Task: find the pressure at which BaSnO3 (cubic perovskite) has an elastic constant C44 of 101.3 GPa, give or take 0.8 GPa. Each run uses PET-OMAD-S in UPET. Only a fixed set of settings is allowed: 0, 5, 10 and 20 GPa.

A first calculation at 0 GPa gives 92.7 GPa. The first setting was the outermost one available. Its value was too low. So the remaining choices all lie on one side. We try 5 GPa next and obtain 99.4 GPa. That step went the right way but not far enough. We go further, to 10 GPa. This gives 103.3 GPa. No setting meets the target. The settings 5 GPa and 10 GPa are neighbours, and 101.3 GPa falls between their results. Both miss the tolerance. The nearer is 5 GPa, with 99.4 GPa. Linear interpolation puts the target at roughly 7.4 GPa.